# GeO2 (Pbcn): setting the minimum direct gap by biaxial strain in the (001) plane

Using VASP with LAK, runs for GeO2 (Pbcn) at different values of biaxial strain in the (001) plane are made until the minimum direct gap comes within 0.020 eV of 3.219 eV. Available settings for the runs: -1.5, -0.75, 0, +0.75 and +1.5 %, and no others.

First run at 0 %: 2.975 eV. This falls short of the target, but a single result does not fix the direction, so the second calculation is placed at +0.75 %. It comes out at 2.853 eV. From the last two runs, a linear estimate gives roughly -1.50 %. The closest setting that can be run is -1.5 %, and it yields 3.216 eV. That is within tolerance, so the search stops here.